## Picking from crystals that contain selenium by minimum direct gap

Search among 11 crystals that contain selenium for a minimum direct gap of 1.14 eV, tolerance 0.07 eV. Each candidate run separately with rSCAN in GPAW 26.7.0. Note on geometry. Relaxed earlier with r2SCAN, a different method. Known mean atomic mass for each candidate:

| candidate | structure | mean atomic mass (u) |
|---|---|---|
| MgAg2GeSe4 | I-42m | 78.6 |
| Cd4SeS3 | Pm | 78.1 |
| KNbSe3 | R3m | 73.8 |
| Mg2ZnCdSe4 | Cm | 67.8 |
| RbKSe3 | Cmc2_1 | 72.3 |
| YAgSe2 | P3m1 | 88.7 |
| SnPbSeS | R3m | 109.2 |
| Cd6TeSe3S2 | Pm | 91.9 |
| Mg3Zn3Se5S | Cm | 58.0 |
| Pb2TeSe | P4/mmm | 155.2 |
| HgSe | P3_221 | 139.8 |

Among crystals that contain selenium, earlier results link a higher mean atomic mass to a smaller minimum direct gap in most cases. The choice follows this. Run 1 is Pb2TeSe. Its minimum direct gap comes out at 0.36 eV. This is below the target, so a crystal with a lower mean atomic mass is next: SnPbSeS, with 109.2 u. It gives 0.24 eV. Result for SnPbSeS went the wrong way. Mean atomic mass alone does not decide it. Continuing. Under target, so lower mean atomic mass next. Candidate RbKSe3, mean atomic mass 72.3 u. Result: 1.11 eV. This crystal is the one we wanted. Search done after three runs.